### Screening crystals of space group P-62m by minimum optical phonon frequency

Using UPET with PET-OMat-S, we calculate the minimum optical phonon frequency of 16 crystals of space group P-62m, one at a time, looking for a value of 63 cm⁻¹ within 4 cm⁻¹. From previous calculations we already know the bulk modulus of each candidate. These values are collected in the following table.

```
candidate    bulk modulus (GPa)
Ba2NaLiAs2                   30
Y3Te3N                       48
Hf6Sn2B                     117
Hf6Ga2Re                    114
Zr6Sn2B                     110
TiNbSi                      163
Ba2NaLiSb2                   28
Ba2NaLiP2                    34
Mg10ZnPb                     34
GaNi6Si2                    187
CrGaP                       146
TiMoGe                      169
LiMg10Pb                     32
ZrTiSi                      128
Ni6Si2C                     218
Sc3Al3Ga2Pt                  97
```

Previous work on crystals of space group P-62m shows that a higher bulk modulus mostly comes with a higher minimum optical phonon frequency, which gives us a sensible order in which to try the candidates.

For TiNbSi, the first candidate, the calculated minimum optical phonon frequency is 164 cm⁻¹.

Too high. A lower bulk modulus should help, so Ba2NaLiSb2 is next, with a bulk modulus of 28 GPa. It gives 52 cm⁻¹.

The value lies below the target, and the next choice is therefore Y3Te3N, with a higher bulk modulus of 48 GPa. Its result is 62 cm⁻¹.

That matches the target of 63 cm⁻¹ within the tolerance, and the search is complete after three runs.